# Biaxial strain in the (010) plane required for a given density in Al2InP3 (Pmm2)

At which biaxial strain in the (010) plane does the density of Al2InP3 (Pmm2) reach 3.324 g/cm³, within 0.008 g/cm³? This is determined by calculations with PBE in VASP. Only the settings -3.6, -2.4, -1.2 and 0 % are available for calculation.

The search begins at 0 %, which gives 3.215 g/cm³.

Result so far: too low. It is known that stretching a crystal usually lowers its density. Accordingly, -1.2 % was run next and gave 3.268 g/cm³.

The linear estimate is about -2.5 %. Nearest setting: -2.4 %. Result: 3.320 g/cm³.

This meets the target of 3.324 g/cm³ within the tolerance. No further runs were made.